# Looking through crystals that contain niobium for a target density of states near the Fermi level

To find, among 11 crystals that contain niobium, the one with a density of states near the Fermi level of 0.61 states/eV per atom, within 0.02 states/eV per atom, I calculated the candidates one by one using PBEsol in the unnamed code. From earlier calculations, the volume per atom of each candidate is already known, as the table below shows.

```
candidate          volume per atom (Å³)
HfNbMoC (P-6m2)                    15.2
Ti2NbC2N (I4mm)                    10.1
TaNb2CN2 (P-6m2)                   10.8
Nb3AlRu2 (P4/mmm)                  15.9
NbAlWC (P-6m2)                     13.7
TaNbCN (P-6m2)                     11.0
Hf2NbN3 (P-3m1)                    11.1
NbAlN2 (P3m1)                      11.9
NbMoSi (Fmmm)                      15.1
NbWMo (P3m1)                       16.1
NbMo (Cmmm)                        16.3
```

For crystals that contain niobium, earlier results show the volume per atom and density of states near the Fermi level mostly rise together: where the volume per atom is larger, the density of states near the Fermi level is mostly higher as well. That guided the choice.

For TaNbCN, the first one I calculated, the result was 0.50 states/eV per atom. Since the result was below the target, I moved to NbAlWC, with a larger volume per atom of 13.7 Å³, and got 0.39 states/eV per atom. The rule of thumb failed for NbAlWC, whose result lay further from the target, so the volume per atom alone does not settle it. The search continued from that point. To bring the value up, the next candidate needed a larger volume per atom, so I took NbMo (16.3 Å³), which gave 0.60 states/eV per atom. That matches 0.61 states/eV per atom, so this crystal is the one the search was after.